We search 15 crystals of 5 elements for a band gap of 3.5 eV, within 0.2 eV, calculating one candidate at a time with WC in SIESTA 5.4.2. The calculations use crystal structures that had already been relaxed with another method, r2SCAN. For each candidate, the mean atomic mass is known in advance, as the following table shows.

| candidate | structure | mean atomic mass (u) |
|---|---|---|
| CuAgHgSnS4 | I-4 | 77 |
| MgZn2CdSi2O8 | C2 | 32 |
| NiPd3Pt2Si2Ge | Pm | 100 |
| SrCaZrHfO6 | F-43m | 49 |
| V4AlGaBi2O16 | P1 | 41 |
| CuAgHgGeSe4 | Ama2 | 95 |
| ZnCdSiGeO6 | R3 | 37 |
| Al3GaIn2As3P3 | Cm | 58 |
| NiPd3Pt2SiGe2 | Pm | 105 |
| CdCuSiGeO6 | R3 | 37 |
| LuScAlInO6 | R3 | 46 |
| YSc2AlSi4O14 | C2 | 25 |
| TiTa2WSi4Ge4 | C222 | 83 |
| BaAlBO3F2 | P-62c | 33 |
| Sr4TaNbAl2O12 | I4/mmm | 44 |

Within crystals of 5 elements, those with a higher mean atomic mass have in earlier results mostly shown a smaller band gap, so the mean atomic mass serves as a guide when choosing among the candidates. Beginning with TiTa2WSi4Ge4, we find a band gap of 0.0 eV. That is too low, so the next candidate should have a lower mean atomic mass: BaAlBO3F2, with 33 u, which gives 6.4 eV. On a straight line through the last two points, the target corresponds to a mean atomic mass of about 56 u. We therefore take Al3GaIn2As3P3, whose mean atomic mass of 58 u is the closest left, and obtain 1.4 eV. Taking the last two results as points on a straight line places the target at a mean atomic mass near 48 u. With 49 u, SrCaZrHfO6 is the nearest remaining candidate. It gives 3.4 eV. We have therefore found the crystal in question and can stop here.